We search 10 crystals of two elements for a density of 15.1 g/cm³, allowing 0.4 g/cm³ either way. One candidate at a time, the density is calculated with PBEsol+D3 in VASP. The table below lists the mean atomic mass of each candidate, which is already known.

| candidate | structure | mean atomic mass (u) |
|---|---|---|
| ZnS | zinc blende | 48.72 |
| AlRh | CsCl type | 64.95 |
| PtS2 | CdI2 type | 86.40 |
| MnPt | P4/mmm | 125.01 |
| TiO2 | P4_2/mnm | 26.62 |
| YSb | rock salt | 105.33 |
| TaN | NiAs type | 97.48 |
| VS2 | CdI2 type | 38.35 |
| TiC | WC type | 29.94 |
| CaCl2 | rutile | 36.99 |

For crystals of two elements, earlier results point to a simple trend: the mean atomic mass and the density tend to rise together, so a higher mean atomic mass mostly means a higher density. That trend guides our choice. The search opens with PtS2, whose calculated density is 8.9 g/cm³. The result is below the target. We therefore move to a higher mean atomic mass and try MnPt (125.01 u), which gives 15.0 g/cm³. This is the crystal we were looking for.